### Crystal selection by density among crystals of two elements

Among 14 crystals of two elements, a crystal with a density of 7.60 g/cm³ (tolerance 0.40 g/cm³) is sought. Each candidate is calculated separately with PET-OMAD-S in UPET. For guidance, the previously known mean atomic mass of each candidate is listed.

```
candidate   structure  mean atomic mass (u)
NaHg3      Cu3Au type                   156
BaGa2          P4/nmm                    92
TiSi            I-4m2                    38
RhSn2        fluorite                   113
CsSn             Cmcm                   126
Hf2C        CdI2 type                   123
CaSn3      Cu3Au type                    99
Si2B13           R-3m                    13
Ag2S            Pn-3m                    83
CsC8             Fddd                    25
LiSc           P4/mmm                    26
HfBe        CsCl type                    94
Si7Sn5             Cm                    66
Si3C               Cm                    24
```

Selection rule, valid for crystals of two elements: a higher mean atomic mass mostly indicates a higher density, according to earlier results.

The search begins with Hf2C, which gives 12.63 g/cm³. The value is too high. Si7Sn5, with its lower mean atomic mass of 66 u, is calculated next and yields 4.30 g/cm³. A straight line through the last two results puts the target at a mean atomic mass of about 89 u. Of the remaining candidates, BaGa2 (92 u) comes nearest. It gives 5.72 g/cm³. Below target. Selecting a higher mean atomic mass: RhSn2, mean atomic mass 113 u, result 8.98 g/cm³. The two most recent results, on a straight line, reach the target at a mean atomic mass of approximately 104 u. Calculated next: CaSn3 (99 u), with 6.40 g/cm³. The search ends here without a candidate. According to the rule that guided it and the values computed so far, the wanted crystal would have a mean atomic mass from 99 u to 113 u, and none of the candidates not yet computed lies in that interval. Of the crystals computed, CaSn3 came closest, at 6.40 g/cm³.